The task is to find, among 11 films with (001) faces that contain boron, one with a surface energy of 2.73 J/m², within 0.07 J/m². Candidates are calculated one after another with SevenNet-0 in SevenNet. From earlier calculations we already know the mean nearest-neighbour distance of every candidate, as the following table shows.

```
candidate     crystal structure    film  mean nearest-neighbour distance (Å)
FeB(001)                   Pnma   5.9 Å                                 1.91
ThB12(001)                Fm-3m   7.6 Å                                 1.73
NiB(001)                   Cmcm   5.9 Å                                 1.88
CoB(001)                   Pnma   5.8 Å                                 1.93
CoWB(001)                  Pnma   9.8 Å                                 2.16
GdB12(001)                Fm-3m   7.5 Å                                 1.71
Fe2MoB4(001)               Immm  12.5 Å                                 1.95
VB(001)                    Cmcm  10.4 Å                                 2.00
Mg2MnB6(001)               C2/m  18.4 Å                                 1.90
ScBN2(001)                 C2/m   4.9 Å                                 1.64
MnB(001)                   Pnma   6.2 Å                                 1.95
```

The choice is guided by earlier results for films with (001) faces that contain boron, in which a larger mean nearest-neighbour distance mostly goes with a higher surface energy.

The search begins with ThB12(001), for which the surface energy is 1.94 J/m². The result is too low. Going to a larger mean nearest-neighbour distance leads us to NiB(001) (mean nearest-neighbour distance 1.88 Å), with a result of 1.91 J/m². With NiB(001), the result moved the wrong way. The rule of thumb is only a rough guide, and the mean nearest-neighbour distance is not all that matters. We carry on. Since the result is below the target, the next candidate should have a larger mean nearest-neighbour distance. We choose VB(001) (2.00 Å), which gives 3.28 J/m². The result is too high. Going to a smaller mean nearest-neighbour distance leads us to FeB(001) (mean nearest-neighbour distance 1.91 Å), with a result of 2.58 J/m². From a straight line through the two most recent results, the target corresponds to a mean nearest-neighbour distance of about 1.93 Å. The closest remaining crystal is CoB(001) (1.93 Å), with a result of 2.69 J/m². This matches the target of 2.73 J/m² within the tolerance, so this crystal is the one we were looking for, found after five runs.